# Screening sheets that contain tantalum by work function

Among 13 sheets that contain tantalum, which has a work function of 4.65 eV? We accept a deviation of 0.05 eV. The work function comes from PBE calculations in VASP 6.6.1, one candidate at a time.

The mean nearest-neighbour distance of every candidate is known from earlier calculations. The table lists them.

```json
[
  {"candidate": "ZrTaSnSe2S4", "mean nearest-neighbour distance (Å)": 2.5438},
  {"candidate": "Ta2NiS5", "mean nearest-neighbour distance (Å)": 2.3529},
  {"candidate": "Ta4WS10", "mean nearest-neighbour distance (Å)": 2.4617},
  {"candidate": "TaNbW2S8", "mean nearest-neighbour distance (Å)": 2.4333},
  {"candidate": "TaNbPdTe6", "mean nearest-neighbour distance (Å)": 2.7347},
  {"candidate": "Ta2PdSe2S4", "mean nearest-neighbour distance (Å)": 2.4503},
  {"candidate": "ZrTiTaSe6", "mean nearest-neighbour distance (Å)": 2.6058},
  {"candidate": "Ta2Nb2Te4SeS3", "mean nearest-neighbour distance (Å)": 2.5812},
  {"candidate": "TaNbSb2S8", "mean nearest-neighbour distance (Å)": 2.4993},
  {"candidate": "ZrTaMoTe6", "mean nearest-neighbour distance (Å)": 2.7973},
  {"candidate": "Ta4MoS10", "mean nearest-neighbour distance (Å)": 2.4583},
  {"candidate": "TaIrTe4", "mean nearest-neighbour distance (Å)": 2.7128},
  {"candidate": "Ta3Se5S", "mean nearest-neighbour distance (Å)": 2.5512}
]
```

In sheets that contain tantalum, a larger mean nearest-neighbour distance tends to come with a smaller work function. Earlier results show this, and it steers the next pick.

Starting with TaNbSb2S8, we obtain 5.57 eV. The result exceeds the target, so a larger mean nearest-neighbour distance is needed. TaNbPdTe6 has 2.7347 Å and gives 4.67 eV. This crystal fits. No further candidate is needed.